We look for the biaxial strain in its plane that brings the minimum direct gap of PbIF (single layer) to 2.58 eV, with a tolerance of 0.01 eV, using vdW-DF-cx calculations in SIESTA 5.4.2. Calculations can only be run at the following settings: -1.5, -0.75, 0, +0.75 and +1.5 %.

A first run at 0 % yields 2.67 eV. The value is too high. A second run, at +1.5 %, is needed to see which direction helps, and it gives 2.58 eV. The target of 2.58 eV is met within the tolerance, and the search ends here.